The aim is to find the pressure at which the mean nearest-neighbour distance of Ni4GeSn (P-6m2) reaches 2.390 Å, within 0.002 Å. This is determined by calculations with PET-OMAD-S in UPET. The setting can take only the values 0, 2.5, 5 and 7.5 GPa, and no others are available for calculation.

Starting at 0 GPa, the calculation gives 2.410 Å. At this stage the result was too high. It is known that pressure usually brings the atoms closer together. Accordingly, the search moved to 2.5 GPa, where the calculated value was 2.399 Å.

A straight line through the last two runs reaches the target at about 4.5 GPa. The nearest available setting, 5 GPa, gives 2.389 Å. This result lies within the tolerance, and the search ended.